## Worked example: the pressure at which Re (hcp) reaches a given lattice parameter c

Here the pressure is varied until the lattice parameter c of Re (hcp) lies within 0.002 Å of 4.479 Å. Every run uses PBE and the program Quantum ESPRESSO 7.5. Runs are available at 0, 2, 4, 6 and 8 GPa only, so the answer must be sought among these settings.

Starting at 6 GPa, the result is 4.462 Å.

It is known that pressure usually shortens the lattice parameters. With the present result too low, that points us towards 2 GPa, and the calculation there gives 4.478 Å. This meets the target of 4.479 Å within the tolerance, and the search ends after two runs.